Adjustment of biaxial strain in the (0001) plane to obtain a given volume per atom in TaWMo2Se8 (P-6m2)

Calculations with GFN1-xTB in tblite 0.8.0 are used to identify the biaxial strain in the (0001) plane that brings the volume per atom of TaWMo2Se8 (P-6m2) to 18.80 Å³, within 0.04 Å³. For this purpose, computations are limited to the values -2.4, -1.6, -0.8 and 0 %.

At −2.4 %, the first run produces a value of 18.55 Å³. It is known that stretching a crystal usually gives it more volume. As the value at this stage is too low, the search proceeds to −1.6 %, which gives 18.81 Å³. With this result the target of 18.80 Å³ is met within the tolerance, and the search is complete.